# AlGa2SbAs2 (I-4m2): biaxial strain in the (001) plane required for a target volume per atom

Calculations with PBE in VASP 6.6.1 serve to find the biaxial strain in the (001) plane at which the volume per atom of AlGa2SbAs2 (I-4m2) equals 25.50 Å³ within 0.02 Å³. No settings other than -0.5, 0, +0.5 and +1 % were accessible to the calculations.

The first run, at 0 %, gives 25.66 Å³. The result is too high, and because stretching a crystal usually gives it more volume, the search moves to −0.5 %, where the value is 25.51 Å³. The search thus ends after two runs, the target of 25.50 Å³ being met within the tolerance.